## Control of the mean nearest-neighbour distance of ZrTiSe4 (single layer) by the biaxial strain in its plane

For ZrTiSe4 (single layer), the biaxial strain in its plane is sought at which the mean nearest-neighbour distance comes to 2.592 Å within 0.001 Å. The runs use PET-MAD-S 1.6 in UPET 0.3.1. Calculations are available only at the following settings: -1, -0.5, 0, +0.5 and +1 %.

A first run is made at 0 %. It gives 2.596 Å.

The value so far is too high. Since stretching a crystal usually moves its atoms apart, the next run uses −0.5 %, which gives 2.592 Å.

This is within the tolerance, which ends the search after two runs.